### Search over biaxial strain in the (0001) plane for a chosen mean nearest-neighbour distance of K4BrCl3 (R-3m)

I want the biaxial strain in the (0001) plane at which K4BrCl3 (R-3m) has a mean nearest-neighbour distance of 3.1980 Å, to within 0.0020 Å. The runs are PET-MAD-S 1.6 calculations in UPET. My calculations are restricted to 0, +1, +2 and +3 %, so the answer has to come from those runs.

Starting point: +1 %, giving 3.1782 Å.

The value so far is too low. Since stretching a crystal usually moves its atoms apart, I moved to +3 %, which gives 3.1983 Å. Close enough to 3.1980 Å. I stop the search after two runs.